Tuning the minimum direct gap of Sc2ZrPbO6 (Pmn2_1) by strain along [100] under uniaxial stress

The question addressed is which strain along [100] under uniaxial stress gives Sc2ZrPbO6 (Pmn2_1) a minimum direct gap of 3.11 eV to within 0.01 eV. The answer comes from a series of PBE calculations in VASP 6.6.1. Runs are possible only at the following settings: 0, +1.5, +3 and +4.5 %.

At 0 %, the starting point, the result is 3.06 eV.

With the starting setting at the edge of what is available and its result below the target, the search can only proceed in one direction. It moves to +1.5 %, where the calculation returns 3.11 eV.

The value is close enough to the target, and the workflow ends the search at this point.